**Tuning the volume per atom of Si5C7 (Amm2) by pressure**

For Si5C7 (Amm2), we look for the pressure that gives a volume per atom of 12.86 Å³ within 0.03 Å³, using r2SCAN+rVV10 calculations in VASP 6.6.1. We restrict the calculations to the settings 0, 0.5, 1 and 1.5 GPa, since the setup admits no others.

At 0.5 GPa, the first calculation yields 13.05 Å³.

So far the value is too high. We know that pressure lowers the volume per atom. The next run therefore uses 1.5 GPa and returns 12.67 Å³.

Drawing a straight line through the last two results, we expect the target at about 1.00 GPa. The run at 1 GPa, the nearest setting, yields 12.85 Å³.

That meets the tolerance, so no further run is needed.